**Finding the biaxial strain in the (001) plane that gives SrCd4Ir (Pmma) a chosen volume per atom**

Calculations with PBEsol, run in Quantum ESPRESSO, can tell us at which biaxial strain in the (001) plane the volume per atom of SrCd4Ir (Pmma) comes to 23.7 Å³, within a tolerance of 0.1 Å³. Only the following settings can be computed: -1.5, 0, +1.5 and +3 %.

Starting at 0 %, the calculation returns 23.0 Å³. The value so far is too low. Since stretching a crystal usually gives it more volume, the next setting to try is +1.5 %, on the side this points to. It gives 23.3 Å³. The last two points, joined by a straight line, suggest about +3.5 %. So the next run is at +3 %, the nearest setting, with a result of 23.7 Å³. This result is within the tolerance, which brings the search to an end.